This search covers 13 films with (11-20) faces, and the aim is an ionisation energy of 4.94 eV within 0.10 eV. Candidates are calculated one by one with HSE06 in VASP. Before these calculations, all structures were relaxed with PBEsol. Each candidate's band gap, known from earlier calculations, appears in the following table.

```
candidate          crystal structure                     film  band gap (eV)
Mg3Hg2SeS4(11-20)                R3m                    4.1 Å          2.977
Si3SnC4(11-20)                  P3m1                    6.4 Å          1.660
Cd2AsBr(11-20)                  P3m1                    4.4 Å          2.681
AlBP2(11-20)                     R3m                    7.0 Å          1.508
MgZnPI(11-20)                   P3m1                    4.3 Å          3.106
HgSe(11-20)                 wurtzite                    6.5 Å          1.812
In4AsP3(11-20)                     –  10 Å, As at the surface          1.590
Al4GaSb2P3(11-20)                R3m                    8.1 Å          1.464
ZnHgSeS(11-20)                  P3m1                    4.0 Å          3.082
Sn2SbBr(11-20)                 P-6m2                    4.3 Å          0.746
Sc3C2F(11-20)                  P-3m1                    8.3 Å          1.112
ScGaN2(11-20)                   P3m1                   10.1 Å          2.996
BaHfN2(11-20)                    R3m                    3.6 Å          1.873
```

Earlier results for films with (11-20) faces show that those with a larger band gap mostly have a higher ionisation energy, and this guides the choice.

A first calculation, for BaHfN2(11-20), yields an ionisation energy of 3.67 eV. Too low. Next comes ScGaN2(11-20), whose band gap is larger, at 2.996 eV, and its result is 5.00 eV. That value lies close enough to 4.94 eV, and this crystal ends the search after two runs.